Goal: a bulk modulus of 52.7 GPa for CdTe (wurtzite), within 1.0 GPa, by tuning the pressure. Calculations: PBEsol in VASP. For this, I am restricted to runs at 0, 1.5, 3 and 4.5 GPa.

First setting tried: 4.5 GPa. Result: 61.8 GPa. My starting point was already at the end of the range, and the result there was too high. That leaves only one direction to go, so the next run was 1.5 GPa, which gave 48.5 GPa. The linear estimate from the last two runs is about 2.4 GPa. I used 3 GPa, the closest setting, and got 55.2 GPa. I have to stop without a match. The target of 52.7 GPa falls between the results for 1.5 GPa and 3 GPa, and no setting lies between those two. Neither result is close enough. 3 GPa comes nearest, at 55.2 GPa. Interpolating linearly, the target would be reached at about 2.4 GPa.